# Biaxial strain in the (001) plane and the in-plane stress of TaVP2 (C2)

The task is to find the biaxial strain in the (001) plane that brings the in-plane stress of TaVP2 (C2) to 4.675 GPa. A deviation of up to 0.500 GPa is accepted. We use PBEsol in GPAW. The available settings are -1, -0.5, +0.5 and +1 %. No others can be used.

We start at +0.5 %. The result is 2.257 GPa.

The value so far is too low. It is known that more stretching needs more tensile stress. The next run therefore used +1 % and gave 4.397 GPa. The result lies within the tolerance. No further runs are needed.